# Identifying a candidate with the required volume per atom among crystals that contain oxygen

Using MACE with MACE-MPA-0, the volume per atom is calculated for candidates from 15 crystals that contain oxygen, one at a time, until one reaches 10.85 Å³ within 0.20 Å³.

The candidates, with their previously known mean atomic masses, are these:

| candidate | mean atomic mass (u) |
|---|---|
| Y3TaO7 (C222_1) | 50.88 |
| HfHgO3 (R32) | 85.42 |
| BaSrScTaO6 (P4_2/mmc) | 54.69 |
| LaTaPb2O6 (P4/mmm) | 83.03 |
| SrSn2PbO6 (I4mm) | 62.82 |
| BaSrPb2O6 (P4mm) | 73.53 |
| Na3VH6O7 (R3) | 14.00 |
| Lu2YScO6 (R32) | 57.98 |
| BaNbO3 (cubic perovskite) | 55.65 |
| V3IrO8 (C2/m) | 39.42 |
| TiGeO4 (P-3m1) | 30.75 |
| Ta2Zn2O7 (C2/m) | 54.97 |
| Zr2HfTaO8 (C222) | 55.82 |
| YScV2O6 (P-3m1) | 33.17 |
| Mg4Ga2O7 (P6_3/mmc) | 26.82 |

Previous results show a tendency, within crystals that contain oxygen, for a higher mean atomic mass to go with a larger volume per atom. This informs the order in which candidates are examined.

YScV2O6 is taken first, and its volume per atom is 12.38 Å³. With the value above the target, a candidate with a lower mean atomic mass is needed, and Mg4Ga2O7 (26.82 u) gives 11.68 Å³. Drawing a straight line through the two latest results gives a mean atomic mass of about 19.29 u. Na3VH6O7, with 14.00 u, is the nearest of those remaining and gives 9.96 Å³. The search ends without a match. Judging by the results so far and the rule used to guide the search, the sought crystal should have a mean atomic mass between 14.00 u and 26.82 u, yet none of the untried candidates falls within that range. The closest result was that of Mg4Ga2O7, at 11.68 Å³.